Calculations with PBEsol in VASP are used to find the strain along [0001] under uniaxial stress at which the mean nearest-neighbour distance of GaAlSb2 (R3m) equals 2.6323 Å to within 0.0010 Å. No settings other than -2.25, -1.5, -0.75 and 0 % can be run.

The initial calculation is made at 0 % and returns 2.6546 Å.

The result so far is too high, and stretching a crystal usually moves its atoms apart. On that basis the search continues with -1.5 %, which returns 2.6415 Å.

A straight line through the two latest points meets the target near -2.55 %, so -2.25 % is chosen. Result: 2.6329 Å.

This agrees with the target within tolerance, which ends the search.